The task: find the strain along [100] under uniaxial stress at which Ba2HfTiO6 (P4/mmm) has a density of 7.442 g/cm³, to within 0.007 g/cm³. Each run is a vdW-DF-cx calculation in SIESTA. The choice is limited to -3.6, -2.4, -1.2 and 0 %, the only settings at which runs can be made.

The first run, at 0 %, gives 7.301 g/cm³. The value is too low. Since stretching a crystal usually lowers its density, the next setting to try is -1.2 %, which gives 7.348 g/cm³.

A linear estimate from the last two runs points to about -3.6 %, so we run at -3.6 %, the closest setting, and get 7.441 g/cm³. That is close enough to the target of 7.442 g/cm³, and we are done after three runs.